For GaAl3N4 (Cm), the mean nearest-neighbour distance depends on biaxial strain in the (001) plane. The aim is a value of 1.898 Å, within 0.001 Å. The calculations are done with PET-MAD-S 1.6 in UPET 0.3.1. The settings at which a calculation may be performed are restricted to -1, -0.5, 0, +0.5 and +1 %.

The first result is 1.895 Å. It comes from the run at 0 %. So far the result was too low. It is known that stretching a crystal usually moves its atoms apart. That pointed to +0.5 % as the next setting. The run gave 1.899 Å. The value is close enough to the target. No further runs are needed. Exactly 1.898 Å lies at about +0.375 %. This follows from interpolating between the runs.